## Reaching a target lattice parameter a in GaInSb2 (R3m) by varying the share of Sb replaced by As

Which share of Sb replaced by As gives GaInSb2 (R3m) a lattice parameter a of 7.30 Å, within 0.03 Å? We find out by calculation with r2SCAN in the unnamed code. Only the settings 0, 16.7, 66.7, 83.3 and 100 % are open to us.

At 66.7 %, the first run yields 7.40 Å. The value lies above the target. One point does not fix the direction. So we try 16.7 % next, which gives 7.68 Å. Fitting a straight line to the last two runs gives about 85 %. So the next run is at 83.3 %. It gives 7.30 Å. This falls within the tolerance. No further runs are needed.